Finding the pressure at which Ga2CdS4 (I-4) reaches a chosen elastic constant C12

Here the aim is to adjust the pressure until the elastic constant C12 of Ga2CdS4 (I-4) comes within 1.0 GPa of 36.6 GPa. Each run is a calculation with PET-OMAD-S in UPET. In the present case, a calculation can be run at 0, 1.5, 3 and 6 GPa only.

A first calculation is made at 1.5 GPa. The result is 30.8 GPa.

So far the result is too low. To find out which direction raises it, we try 6 GPa and obtain 48.1 GPa.

Assuming a straight line through the two most recent points, we expect the target at about 3.0 GPa. The run at 3 GPa, the nearest available setting, gives 36.2 GPa.

This is within the tolerance of the target, so the search ends here after three runs.